At which share of P replaced by As does the band gap of Al2GaP3 (Imm2) reach 1.213 eV, within 0.020 eV? We answer this with PBE calculations in the unnamed code. We can only run the calculation at the following settings: 0, 33.3, 66.7 and 100 %.

At 33.3 %, the starting point, the result is 1.491 eV. Too high. With only one point we do not yet know which way to move, so we run at 66.7 % and get 1.480 eV.

Right direction, not yet far enough. Going on to 100 % gives 1.210 eV. Since this lies within the tolerance, we stop here. By interpolation, the setting for exactly 1.213 eV is about 99.6 %.

All the runs above appear in the table below, in the order in which they were performed.

```
share replaced (%)	band gap (eV)
33.3	1.491
66.7	1.480
100	1.210
```